### Search over biaxial strain in the (0001) plane for the minimum direct gap of MgZnO2 (R-3m)

At which biaxial strain in the (0001) plane does MgZnO2 (R-3m) reach a minimum direct gap of 2.871 eV, within 0.020 eV? Runs with PBEsol in VASP 6.6.1 answer this. We can compute at -2.4, -1.2, 0, +1.2 and +2.4 %, and at no setting in between.

Run 1: -1.2 %, result 2.957 eV.

Above target. One run does not show which way to go, so 0 % is tried next: 2.881 eV. The target is met within tolerance after two runs. No further runs.